To find which of 13 single layers reaches an electron affinity of 5.436 eV within 0.100 eV, the candidates are calculated in turn with r2SCAN in the unnamed code.

For each candidate, the band gap is already known from previous calculations and is listed below.

| candidate | band gap (eV) |
|---|---|
| ZrSnS4 | 0.7 |
| Ga3AlN4 | 3.0 |
| CrOF | 2.1 |
| AsTeCl | 2.2 |
| GaN | 2.7 |
| MgTiP2S6 | 0.6 |
| Zr2TiSe6 | 0.5 |
| HfSe2 | 1.0 |
| BaIF | 4.9 |
| ZrTiSe4 | 0.4 |
| Bi2Sb4Se9 | 0.8 |
| Sn3BiSb5Te12 | 0.8 |
| GaSe | 2.5 |

For single layers, earlier results indicate that the electron affinity is mostly smaller where the band gap is larger. The search uses this to decide which candidate to try.

The first crystal to be calculated is BaIF, and the result is 2.270 eV. To bring the value up, the next candidate should have a smaller band gap. The choice is HfSe2, at 1.0 eV, which gives 4.905 eV. Because the value is too low, the search turns to Zr2TiSe6, which has a smaller band gap (0.5 eV). The calculation gives 5.291 eV. The result is below the target. The search therefore moves to a crystal with a smaller band gap, ZrTiSe4 (0.4 eV), which gives 5.426 eV. That meets the target of 5.436 eV within the tolerance, and the search stops after four runs.